Finding the share of Se replaced by S at which Sc2TeSe2 (R3m) reaches a given mean nearest-neighbour distance

Using r2SCAN+rVV10 in the unnamed code, we search for the share of Se replaced by S at which the mean nearest-neighbour distance of Sc2TeSe2 (R3m) lies within 0.0050 Å of 2.6438 Å. In this exercise the calculations can be carried out only at the settings 0, 25, 50, 75 and 100 %, so the answer must be chosen from among these values.

Starting at 0 %, we find 2.7355 Å. With the first setting taken from one end of the range, the value it gives is too high, and so the search can only continue in one direction. Moving on to 25 %, we obtain 2.7145 Å. The value moved the right way, though not far enough. A run further on, at 50 %, gives 2.6789 Å. A straight line through the last two runs reaches the target at about 75 %. The nearest available setting is 75 %, and it gives 2.6626 Å. That moved towards the target without reaching it, so the next run goes on to 100 % and yields 2.6450 Å. Since this is close enough to the target of 2.6438 Å, no further runs are needed.